Goal: find the biaxial strain in the (0001) plane at which the mean nearest-neighbour distance of HfS2 (CdI2 type) reaches 2.5621 Å, within 0.0020 Å. Calculations with optB88-vdW in CP2K answer this. Possible settings: -3, -1.5, 0, +1.5 and +3 % only.

First run at 0 % gives 2.5490 Å. Stretching a crystal usually moves its atoms apart. With the current value too low, that points to +3 %, which gives 2.5740 Å. Following a straight line through the last two runs, about +1.6 % should hit the target. At +1.5 %, the nearest setting available, the result is 2.5614 Å. Close enough to 2.5621 Å, and the search stops here.